Target change in volume per atom among germanium-doped crystals that contain selenium

Which of 9 germanium-doped crystals that contain selenium has a change in volume per atom of −0.28 %, within 0.06 %? Candidates were calculated one at a time with PET-OMat-S+D3(BJ) in UPET 0.3.1. The table below lists the distance to the site's neighbours of each candidate, taken from earlier calculations.

```
candidate    crystal structure                                                                defect  mean distance to neighbours (Å)
Al4Se3S                   P3m1                                            Ge-doped, cell of 32 atoms                           2.4885
Al2TeSe                   P3m1                                            Ge-doped, cell of 32 atoms                           2.5524
Ga2SeS                   P-6m2                                            Ge-doped, cell of 32 atoms                           2.4671
Ga3InTeSe3                P3m1                                            Ge-doped, cell of 32 atoms                           2.6031
Ga3InTe2Se2               P3m1                                            Ge-doped, cell of 32 atoms                           2.5512
InSe                     P-6m2  Ge-doped, +1.5% biaxial strain in the (0001) plane, cell of 32 atoms                           2.5798
Ga4Te2SeS                 P3m1                                            Ge-doped, cell of 32 atoms                           2.5008
Ga8Se7S                     Cm                                            Ge-doped, cell of 32 atoms                           2.4391
MoSe2                 P6_3/mmc                                            Ge-doped, cell of 24 atoms                           2.6079
```

Among germanium-doped crystals that contain selenium, earlier results had shown that the change in volume per atom was mostly smaller where the distance to the site's neighbours was larger. The candidates were picked with this in mind. First, Ge-doped Ga8Se7S was calculated: −0.05 %. Since the value exceeded the target, Ge-doped Ga2SeS, with its larger distance to the site's neighbours of 2.4671 Å, was taken next, giving −0.29 %. The crystal sought had been found, after two runs.